Search over 10 crystals that contain phosphorus. Target Debye temperature: 182 K within 20 K. Each candidate is a separate PET-OMat-S calculation in UPET 0.3.1.

For each candidate, the volume per atom is already known from earlier calculations. The values are:

| candidate | structure | volume per atom (Å³) |
|---|---|---|
| In5AsP3N | Imm2 | 24.565 |
| Au4As5P | Cm | 22.650 |
| Al3P2N | I-4m2 | 16.771 |
| RuP2 | Pnnm | 14.721 |
| Al2Ga2InP5 | I-4m2 | 21.904 |
| TaNbMoP3 | Amm2 | 15.531 |
| InB3P4 | P-4m2 | 14.596 |
| MnPBr | Pca2_1 | 16.663 |
| Ta2NbCrP4 | Pmm2 | 15.188 |
| SrZrPI | R3m | 27.541 |

For crystals that contain phosphorus, earlier results link volume per atom and Debye temperature. A larger volume per atom mostly means a lower Debye temperature. The next candidate is chosen on that basis. The search starts with MnPBr, which gives 357 K. The value is too high, so the search moves to a larger volume per atom. Au4As5P has 22.650 Å³, and its result is 180 K. This crystal fits. The search is complete after two runs.